The task here is to find the pressure at which Si4Sn3C (Pm) has a mean nearest-neighbour distance of 2.2545 Å, allowing 0.0010 Å either way. The calculations use SevenNet-0 in SevenNet. I can only run the calculation at the following settings: 0, 0.5, 1 and 2 GPa.

A run at 0 GPa comes first, and it yields 2.2566 Å. My result is too high at this point. Since pressure usually brings the atoms closer together, the next setting should be 0.5 GPa. It gives 2.2517 Å. Between the neighbouring settings 0 GPa and 0.5 GPa the result passes 2.2545 Å, but neither of them comes within the tolerance. Of the two, 0 GPa is closer, giving 2.2566 Å. If I draw a straight line between them, it meets the target at roughly 0.21 GPa.